# Na2Si2Se5 (Cmcm): setting the density by adjusting the biaxial strain in the (100) plane

The question was at which biaxial strain in the (100) plane the density of Na2Si2Se5 (Cmcm) reaches 3.57 g/cm³, to within 0.01 g/cm³. I've tried to answer it with PBEsol calculations in VASP. The set-up only allows runs at -2.25, -1.5, -0.75 and 0 %, so I can't check any intermediate values.

A first calculation at -1.5 % came out at 3.54 g/cm³. Because stretching a crystal usually lowers its density, a value that is too low tells you which side of the range to search. I therefore went to -2.25 % and got 3.58 g/cm³.

That falls within the tolerance, so no further runs were needed. Exactly 3.57 g/cm³ would, by interpolation between the runs, correspond to about -2.062 %.